### The density of crystals of space group I4/mmm and the search for a specified value

Calculations with PBE, performed in VASP for one candidate at a time, are used to find which of 17 crystals of space group I4/mmm has a density of 2.6 g/cm³ to within 0.2 g/cm³. Known values of the mean atomic mass are listed for each candidate in the table below.

| candidate | mean atomic mass (u) |
|---|---|
| In3B2H3 | 46.14 |
| Mg7Se | 31.14 |
| Mg2Se | 42.53 |
| Sr | 87.62 |
| Si2NF2 | 21.63 |
| Si4S | 28.88 |
| Ca3W | 76.02 |
| In2H5 | 33.53 |
| Pb4TeSe3 | 149.16 |
| SiC | 20.05 |
| K2SiB2 | 25.58 |
| HfMoO4 | 56.41 |
| Lu2Si2O | 84.42 |
| La2GaP3 | 73.41 |
| Lu4ZrO | 134.52 |
| CsI2 | 128.90 |
| Bi2Te | 181.85 |

Earlier results for crystals of space group I4/mmm show that those with a higher mean atomic mass mostly have a higher density. This guides the choice of candidates.

Starting with La2GaP3, one obtains a density of 4.8 g/cm³.

As the result exceeds the target, the next candidate should have a lower mean atomic mass. K2SiB2, at 25.58 u, is chosen and yields 2.5 g/cm³.

The search among the crystals is therefore complete, with this crystal meeting the target of 2.6 g/cm³.